For SiC (zinc blende), the ionisation energy depends on the thickness of a hydrogen-capped film with (110) faces. The aim is to find the setting that gives 5.287 eV within a tolerance of 0.007 eV, and LDA calculations in GPAW 26.7.0 are used for this. The settings at which a calculation may be performed are restricted to 4.6, 6.2, 7.7 and 9.2 Å.

At 4.6 Å, the calculation yields 5.409 eV. At the first setting, which lies at one end of those available, the value is too high. It follows that the next candidate is 7.7 Å. This run gives 5.284 eV. The result agrees with the target within the tolerance, so the search is stopped after two runs.